To find which of 10 crystals of the CsCl type reaches a density of 13.144 g/cm³ to within 0.300 g/cm³, candidates were calculated in turn using MACE-MPA-0 as implemented in MACE.

The candidates are listed below together with their known mean atomic masses.

\begin{tabular}{lr}
\hline
candidate & mean atomic mass (u) \\
\hline
CoGe & 65.78 \\
ZrIr & 141.72 \\
AuMo & 146.46 \\
ZrRh & 97.07 \\
ZrCo & 75.08 \\
NbAu & 144.94 \\
VPt & 123.01 \\
CrSi & 40.04 \\
MnZn & 60.16 \\
FeSi & 41.97 \\
\hline
\end{tabular}

In earlier results for crystals of the CsCl type, the mean atomic mass and the density mostly rise together, and this relation guided which candidate came next.

Starting with ZrCo, the calculation gives a density of 7.656 g/cm³. Since the value falls short of the target, the next candidate is AuMo, whose mean atomic mass is higher at 146.46 u. Its result is 14.210 g/cm³. According to a linear estimate, the target corresponds to a mean atomic mass of about 134.85 u. The candidate closest to this among those left is ZrIr (141.72 u), with a result of 12.857 g/cm³. This crystal is therefore the one that was sought, and the search ended there.